# Finding the biaxial strain in the (001) plane at which TaSbO5 (P2/m) reaches a target in-plane stress

To find the biaxial strain in the (001) plane that brings the in-plane stress of TaSbO5 (P2/m) to -9.68 GPa (tolerance 1.00 GPa), we ran a series of PET-MAD-S 1.6 calculations in UPET. Only the settings -2.4, -1.2, +1.2 and +2.4 % are accessible in the present set of runs.

Our initial setting of +2.4 % gives 11.06 GPa. At this stage the result was too high. It is known that more stretching needs more tensile stress, so -1.2 % was chosen next, giving -6.13 GPa. From a straight line through the two most recent points, the target lies at roughly -1.9 %. At -2.4 %, the closest setting available, we obtain -12.44 GPa. No setting reached the target of -9.68 GPa. The neighbouring settings -2.4 % and -1.2 % bracket it, but neither result lies within the tolerance. The closest is -2.4 %, with -12.44 GPa, and linear interpolation between the two results places the target at about -1.9 %.